Calculations with PBEsol in Quantum ESPRESSO are used to find the pressure at which the mean nearest-neighbour distance of WGeO4 (P4/mmm) equals 2.0782 Å within 0.0010 Å. Only the settings 0, 3, 6 and 12 GPa are available for calculation, and no values in between can be run.

At 12 GPa, the first calculation gives 2.0641 Å. It is known that pressure usually brings the atoms closer together. Because the current value is too low, the next run used 6 GPa and obtained 2.0759 Å. That moved toward the target without reaching it, so the search goes on to 3 GPa, which gives 2.0823 Å. No available setting meets the tolerance. The target of 2.0782 Å falls between the results of the adjacent settings 3 GPa and 6 GPa, with 6 GPa the closer at 2.0759 Å. By linear interpolation the target would be reached at about 4.9 GPa.